The aim is to find the share of Ta replaced by Nb at which TaCr2 (P6_3/mmc) has a lattice parameter c of 7.986 Å, to within 0.001 Å. The runs use PBEsol in VASP. Keep in mind that runs are restricted to 0, 25, 50, 75 and 100 %.

We start at 25 % and get 7.966 Å. That is too low. One run alone does not tell which way to go, so the next is at 0 %. It gives 7.962 Å. That moved the wrong way. We switch to the other side and try 75 %, which gives 7.979 Å. The last step helped but fell short, so we go on to 100 %, which gives 7.986 Å. Good enough. The search is finished.

Every calculation mentioned above appears below, in running order.

| share replaced (%) | c (Å) |
|---|---|
| 25 | 7.966 |
| 0 | 7.962 |
| 75 | 7.979 |
| 100 | 7.986 |